Search among crystals that contain gallium for a given formation energy

We search 12 crystals that contain gallium for a formation energy of -1.060 eV/atom, within 0.040 eV/atom. One candidate is calculated at a time, with PBE in VASP.

For each candidate, the mean nearest-neighbour distance is known from earlier calculations. The table shows these values.

```
candidate,structure,mean nearest-neighbour distance (Å)
Al4GaN5,R3m,1.909
GaTe,I4/mcm,2.853
GaNi2,P6_3/mmc,2.398
GaSb7As4P4,Pmm2,2.635
Ga2SbAs,R3m,2.543
Ga2Fe3Co3Ir2,P4mm,2.514
AlGa2As2P,P3m1,2.432
GaInAg2Se4,I-4,2.538
Sc3GaInN5,R3m,2.242
Ga4SbAsP2,Cm,2.435
Al2Ga3Sb2As2P,Cm,2.494
Ga2In3Sb4As,Cm,2.690
```

The search relies on a rule for crystals that contain gallium. From earlier results, those with a larger mean nearest-neighbour distance mostly show a higher formation energy. The search begins with Ga2Fe3Co3Ir2, which gives -0.167 eV/atom. This is too high. So a crystal with a smaller mean nearest-neighbour distance is next: Al4GaN5, with 1.909 Å. It gives -1.201 eV/atom. This falls short. The next candidate, Sc3GaInN5, has a larger mean nearest-neighbour distance of 2.242 Å. Its result is -1.045 eV/atom. Result: Sc3GaInN5, with -1.045 eV/atom. This meets the target of -1.060 eV/atom.